# Finding the pressure that gives SnPbTeSe (Pmn2_1) a chosen density

This section determines the pressure that brings the density of SnPbTeSe (Pmn2_1) to 7.423 g/cm³ within 0.050 g/cm³. The calculations use rev-vdW-DF2 in VASP. The setting must come from the list 0, 1.5, 3 and 6 GPa, as these are the only values at which a run is possible.

At 0 GPa, the starting point, the calculation yields 7.105 g/cm³. The value so far is too low. Since pressure raises the density, the next run moves to 3 GPa, which gives 7.730 g/cm³. From a linear estimate through the last two points, the target lies at about 1.5 GPa. At 1.5 GPa, the closest available setting, the calculation gives 7.455 g/cm³. The value falls within the tolerance, which concludes the search.